A screen of crystals that contain indium for a chosen mean nearest-neighbour distance

This search looks among 14 crystals that contain indium for one whose mean nearest-neighbour distance equals 2.0581 Å, within 0.0300 Å. Candidates are calculated one after the other with PBEsol in VASP. The following table gives the mean atomic mass of every candidate, which is known in advance.

```
candidate           structure  mean atomic mass (u)
In2Ag3Au                P-6m2                125.04
GaIn3As2P2               P3m1                 78.25
InI                      Cmcm                120.86
In3Sb2As                 P3m1                110.48
InCuPd2                I4/mmm                 97.80
SrInH3       cubic perovskite                 41.09
AlGaInSb2As                Pm                 88.33
Al2In4Sb5N               P3m1                 94.67
InAgPt3O8                 R3m                 71.99
In4B2Sb3P3               P3m1                 78.26
InAg5BiO6                P312                 73.78
ScInB2O6                  R-3                 27.74
AlGa3In2Sb6              P31m                 99.70
AlInCu2O4               P-3m1                 41.61
```

For crystals that contain indium, earlier results indicate that the mean nearest-neighbour distance is mostly larger where the mean atomic mass is higher. The search uses this to decide which candidate to try.

Starting with In3Sb2As, the calculated mean nearest-neighbour distance is 2.7280 Å. To bring the value down, the next candidate should have a lower mean atomic mass. The choice is InAgPt3O8, at 71.99 u, which gives 2.0499 Å. The search is complete after two runs, because this crystal matches the target within the tolerance.